Which of 10 crystals that contain boron has a formation energy of −0.5948 eV/atom, within 0.0200 eV/atom? To find out, I calculated the formation energy for one candidate at a time. I used PBEsol in the unnamed code. The next table shows one value per candidate. It is the volume per atom, taken from earlier calculations.

```
candidate	structure	volume per atom (Å³)
B6P5N	P31m	10.48
TiMn2B6	R-3m	7.70
AlBPN	Pmm2	11.08
YHf2B6	R-3m	10.36
GaB5P6	P31m	12.74
AlCu2BS4	I-4	15.83
GaBP2	Pmc2_1	15.41
B4Sb3As	Amm2	16.73
HfTiB2	P4/mmm	12.59
Zr2RuB	P6_3/mmc	15.96
```

Among crystals that contain boron, a larger volume per atom mostly goes with a higher formation energy. This is known from earlier results. It helps us choose the next candidate.

1. First, HfTiB2 is calculated. The result is −0.3455 eV/atom.
2. This is too high. The next choice is YHf2B6, which has a smaller volume per atom of 10.36 Å³. Its result is −0.9111 eV/atom.
3. The last two results define a straight line. On this line, the target lies at a volume per atom of about 11.61 Å³. The next candidate is AlBPN, with 11.08 Å³. It gives −0.4135 eV/atom.
4. A straight line through the last two results puts the target at a volume per atom of about 10.82 Å³. Of the remaining candidates, B6P5N comes nearest, with 10.48 Å³. It gives −0.4152 eV/atom.

After four runs, no matching crystal was found. The search rule and the earlier results set the expected volume per atom between 10.36 Å³ and 10.48 Å³. However, no untried candidate has a volume per atom in this interval. The nearest result belongs to B6P5N, with a value of −0.4152 eV/atom.